We search 10 crystals that contain barium for one with a formation energy of -1.92 eV/atom, within 0.09 eV/atom. Each candidate is calculated in turn with PBEsol in VASP 6.6.1.

The volume per atom of each candidate is known from previous calculations and is given in the table.

| candidate | volume per atom (Å³) |
|---|---|
| BaHgP (P6_3/mmc) | 27.136 |
| BaAlGe (P-6m2) | 27.485 |
| BaHfP2O8 (P-3m1) | 14.787 |
| BaSrV2O6 (P-6m2) | 12.886 |
| Ba2HfPbO6 (I4/m) | 14.838 |
| Ba4Cu4SbAsP2 (Imm2) | 24.340 |
| Ba3SiO5 (I4/mcm) | 16.245 |
| Ba3Pb2O7 (I4/mmm) | 16.704 |
| RbBa2PCl2 (P-6m2) | 34.735 |
| BaMoSe4 (I4_1/a) | 30.733 |

In earlier results for crystals that contain barium, a larger volume per atom usually came with a higher formation energy. The search makes use of this.

1. For Ba3SiO5, the first candidate, the formation energy is -2.95 eV/atom.
2. That falls short. A crystal with a larger volume per atom is next, namely Ba4Cu4SbAsP2 at 24.340 Å³, giving -0.74 eV/atom.
3. Too high, so we pick a smaller volume per atom. For Ba3Pb2O7, with 16.704 Å³, we get -1.98 eV/atom.

This is the crystal we were after, which ends the search after three runs.